This search asks at which pressure AuSn (NiAs type) reaches a c-axis thermal expansion coefficient at 300 K of 9.18 ×10⁻⁶/K, within 0.06 ×10⁻⁶/K. VASP 6.6.1 with PBEsol supplies the values. Only the settings 0, 0.5, 1, 1.5 and 2 GPa are available for a run, and the search stays within them.

We start at 0.5 GPa and obtain 8.86 ×10⁻⁶/K. We need a second point, because the value is too low and one run does not show the way. At 0 GPa we get 9.19 ×10⁻⁶/K. The search ends here, since the result matches 9.18 ×10⁻⁶/K within the tolerance.